**Selection among crystals that contain tantalum by Debye temperature**

To identify which of 13 crystals that contain tantalum has a Debye temperature of 632 K within 20 K, we compute the Debye temperature of individual candidates sequentially with PBEsol in the unnamed code.

Known values of mean atomic mass for the candidates are given below.

| candidate | structure | mean atomic mass (u) |
|---|---|---|
| Ta2Pt | I4/mcm | 185.66 |
| Ti2TaBi | P4/mmm | 121.42 |
| TaCu3S4 | I-42m | 62.48 |
| TiTa2CN2 | P-6m2 | 74.97 |
| TaAg4 | I4/m | 122.49 |
| TaAl2W5 | P-4m2 | 144.26 |
| TiTaNbN3 | I4mm | 60.62 |
| TiTaNbC3 | Imm2 | 59.63 |
| TaMo2N3 | P-62m | 69.15 |
| Ta3Ru2W | P4/mmm | 154.80 |
| Mg2TaPt3 | P4/mmm | 135.80 |
| Ti3TaMn4 | C2/m | 68.04 |
| Ti2TaWN2 | P4mm | 81.42 |

For crystals that contain tantalum, prior data suggest that the mean atomic mass and the Debye temperature move in opposite directions: a higher mean atomic mass mostly coincides with a lower Debye temperature. This relation is used to guide the search. We begin with TiTaNbC3, for which the Debye temperature comes out as 727 K. With the result too high, Ti2TaWN2 is selected for its higher mean atomic mass (81.42 u). Its calculated value is 458 K. A straight line through the last two results places the target at a mean atomic mass of about 67.33 u. Among the remaining candidates, Ti3TaMn4 (68.04 u) comes closest and gives 457 K. The result for Ti3TaMn4 moved away from the target, contrary to the rule of thumb, indicating that the mean atomic mass is not the only factor. The search continues. With the result too low, TiTaNbN3 is selected for its lower mean atomic mass (60.62 u). Its calculated value is 639 K. With this result, the desired crystal has been found after four runs in total.